Among 11 films with (001) faces that contain oxygen, we look for one that reaches an ionisation energy of 7.2 eV, within 0.2 eV, calculating each candidate with r2SCAN in the unnamed code.

Earlier calculations provide the following values of the mean nearest-neighbour distance for the candidates.

| candidate | crystal structure | film | mean nearest-neighbour distance (Å) |
|---|---|---|---|
| In2WO6(001) | P4_2/mnm | 14.5 Å | 1.9635 |
| Ba2HfO4(001) | I4/mmm | 20.0 Å | 2.2649 |
| SiO2(001) | P4_12_12 | 21.1 Å | 1.5994 |
| LuGaO3(001) | C2/m | 17.9 Å | 1.8991 |
| LiNbO3(001) | C2/c | 14.7 Å | 1.8817 |
| Mg2ZnO3(001) | Immm | 9.1 Å | 2.0279 |
| ZrTiO4(001) | P2/c | 10.2 Å | 1.9300 |
| MoPbO4(001) | I4_1/a | 9.0 Å | 1.9011 |
| CO2(001) | P4_12_12 | 7.1 Å | 1.3156 |
| NbNiO4(001) | P2/c | 5.0 Å | 1.8525 |
| GaBiO3(001) | Pcca | 19.8 Å | 1.9031 |

Earlier results for films with (001) faces that contain oxygen show that those with a larger mean nearest-neighbour distance mostly have a lower ionisation energy, and this guides the choice of the next candidate.

1. For GaBiO3(001), the first candidate, the calculated ionisation energy is 4.9 eV.
2. Too low, so we pick a crystal with a smaller mean nearest-neighbour distance, namely SiO2(001) at 1.5994 Å. It yields 8.4 eV.
3. The result lies above the target. We therefore turn to NbNiO4(001), whose mean nearest-neighbour distance of 1.8525 Å is larger, and obtain 7.0 eV.

With this result, the search has found the crystal it needs.